**Which of the crystals that contain zirconium has the wanted shear modulus**

There are 9 crystals that contain zirconium to choose from. We want one whose shear modulus is 9 GPa, within 2 GPa, and we calculate one candidate at a time with PET-MAD-S 1.6+D3(BJ) in UPET 0.3.1.

The volume per atom of each candidate has been calculated before. These results are collected below.

```
candidate          volume per atom (Å³)
ZrHfBr3Cl5 (P1)                    29.4
Zr3TiSe4S4 (P3m1)                  23.1
ZrS3 (P2_1/m)                      20.8
ZrHfCl8 (P2)                       27.3
Zr3Si3N8 (R-3m)                    10.8
Ca2ZrHfS6 (R3)                     23.3
ZrSn3Se4S4 (P3m1)                  24.4
LiZrAlPd (F-43m)                   15.6
ZrSn3Se2S6 (C2/m)                  23.7
```

Among crystals that contain zirconium, a larger volume per atom has mostly gone with a lower shear modulus in earlier results. This helps us decide which candidate to try. Our first calculation is for Zr3TiSe4S4. The shear modulus is 24 GPa. Too high. To bring the value down, we move to a larger volume per atom. The next candidate is ZrHfCl8 with 27.3 Å³, and it gives 8 GPa. We are now within the tolerance, so this is the crystal the search was meant to find.